## Maximum gap near the Fermi level among point defects in crystals that contain lead

Which of 12 point defects in crystals that contain lead has a maximum gap near the Fermi level of 2.25 eV, within 0.08 eV? The maximum gap near the Fermi level is calculated with PBEsol in the unnamed code, one candidate at a time. Earlier calculations give the distance to the site's neighbours for each candidate. The values are listed below.

\begin{tabular}{lrrr}
\hline
candidate & crystal structure & defect & mean distance to neighbours (Å) \\
\hline
ScTaPb2O6 & Pmm2 & Sn-doped, cell of 40 atoms & 2.550 \\
PbTe & rock salt & Bi-doped, cell of 32 atoms & 3.198 \\
CdPb3Te4 & R-3m & Ag-doped, cell of 32 atoms & 2.983 \\
Pb3O4 & Pbam & Ge-doped, cell of 28 atoms & 2.428 \\
Sn2Pb4Te5Se & P3m1 & Ag-doped, cell of 36 atoms & 3.034 \\
ZrTi2Pb3O9 & Pm & Tl-doped, cell of 30 atoms & 2.714 \\
SrTi2PbO6 & Pmm2 & Sn-doped, cell of 40 atoms & 2.043 \\
Cu2GePbS4 & I-4 & 25\% Pt, −1.2\% biaxial strain in the (001) plane & 2.453 \\
PbSbS2Br & C2/m & Cl-doped, cell of 30 atoms & 2.957 \\
Pb3Se2S & Immm & Al-doped, cell of 30 atoms & 2.592 \\
CaHf2PbO6 & Imm2 & La-doped, cell of 40 atoms & 2.461 \\
PbSb2O6 & P-31m & Sn-doped, cell of 54 atoms & 2.074 \\
\hline
\end{tabular}

Earlier work on point defects in crystals that contain lead links distance to the site's neighbours to maximum gap near the Fermi level. A larger distance to the site's neighbours mostly comes with a smaller maximum gap near the Fermi level. The choice of candidates follows this. We start with Ge-doped Pb3O4, which gives 0.91 eV. Below target. We move to a smaller distance to the site's neighbours and calculate Sn-doped SrTi2PbO6, at 2.043 Å. This gives 2.31 eV. Its result lies within the tolerance of the target value, 2.25 eV. This crystal is the one sought.